# LaAlO3 (R-3c): reaching a set lattice parameter c by adjusting share of Al replaced by Ni

My target is a lattice parameter c of 13.2007 Å for LaAlO3 (R-3c), with a tolerance of 0.0030 Å. I vary the share of Al replaced by Ni and calculate each setting with MACE-MPA-0 in MACE. I can only run calculations at the following settings: 0, 7.14, 12.5 and 25 %.

At 7.14 % I get 13.2063 Å. The value is above the target, and with a single point I cannot tell which way to move. I tried 25 % next and got 13.2386 Å. The last step went the wrong way. The next run, at 0 % on the opposite side, gives 13.1914 Å. The results for 0 % and 7.14 %, two neighbouring settings, bracket the target of 13.2007 Å, but both are outside the tolerance, so the search ends without a match. My closest result is 13.2063 Å, for 7.14 %. A straight line between the two results meets the target at about 4.5 %.